Which of 10 crystals of space group Pm-3m reaches a volume per atom of 15.72 Å³, within 1.00 Å³? We answer this with LDA in GPAW 26.7.0, calculating one candidate at a time. The table below lists the mean atomic mass of each candidate, which is already known.

```
candidate  mean atomic mass (u)
Ba3SrTe4                  126.3
Sc4Sb3As                   77.5
BaSr3Te4                  113.8
HfV3C4                     47.4
Y4PS3                      60.3
GaNi3N                     52.0
Zr4PN3                     54.7
Fe3RhN                     56.9
TaV3C4                     47.7
Zr3NbC4                    51.8
```

Among crystals of space group Pm-3m, a higher mean atomic mass mostly goes with a larger volume per atom, according to earlier results. The search uses this to pick candidates.

First, we calculate BaSr3Te4 and obtain 36.38 Å³. That is too high, so the next candidate has a lower mean atomic mass: Fe3RhN, at 56.9 u. It gives 10.21 Å³. A linear estimate through the last two results gives a mean atomic mass of about 68.9 u for the target. Sc4Sb3As, at 77.5 u, comes closest among those left and yields 22.58 Å³. A straight line through the last two results puts the target at a mean atomic mass of about 66.1 u. Among the remaining candidates, Y4PS3 comes nearest (60.3 u), and it gives 20.19 Å³. The results so far and the search rule suggest that the wanted crystal should have a mean atomic mass between 56.9 u and 60.3 u. No untried candidate falls in this range, so the search stops here. Across four runs, the closest value is 20.19 Å³, for Y4PS3.